Calculations with PBE in VASP 6.6.1 were used to find at which pressure the lattice parameter a of LiZnB2 (P-6m2) came to 3.8120 Å, within 0.0040 Å. The settings open to the runs were limited to 0, 2, 4 and 6 GPa.

At 6 GPa, the first result was 3.7880 Å. At this point the result was too low. It is known that pressure usually shortens the lattice parameters, so the search moved to 4 GPa. This gave 3.8133 Å. This met the target within the tolerance. In all, two runs were made. Interpolating between the runs put exactly 3.8120 Å at about 4.10 GPa.